# Progress report: searching crystals of three elements for a given volume per atom

I have 14 crystals of three elements to choose from, and I want one with a volume per atom of 20.453 Å³ within 0.800 Å³. I compute the volume per atom for one candidate at a time, with LDA in CP2K. Here is the mean atomic mass of every candidate, known in advance.

| candidate | structure | mean atomic mass (u) |
|---|---|---|
| Al2CuAg | P4mm | 56 |
| MgZnO2 | R-3m | 30 |
| ScSbTe3 | P3m1 | 110 |
| LaInO3 | Pnma | 60 |
| GeSn3Te8 | P2/m | 121 |
| Cu2GeS3 | Imm2 | 49 |
| ZrTi3N4 | Cmmm | 36 |
| Al8Se7S | Pm | 50 |
| Bi2TeSe2 | C2/m | 141 |
| MgGeS3 | R-3 | 39 |
| Ni2SbTe2 | P6_3/mmc | 99 |
| AlPO4 | Pnma | 20 |
| La2Ti2O7 | Fd-3m | 44 |
| Ga3InP4 | P-4m2 | 56 |

For crystals of three elements, the volume per atom is mostly larger where the mean atomic mass is higher, according to earlier results. This guided my choice.

Starting with La2Ti2O7, I get 12.439 Å³ for the volume per atom. The value is too low. So the next pick is Ni2SbTe2, whose mean atomic mass is higher, at 99 u. It gives 19.972 Å³. With this result, I have found the crystal I was looking for, after two runs.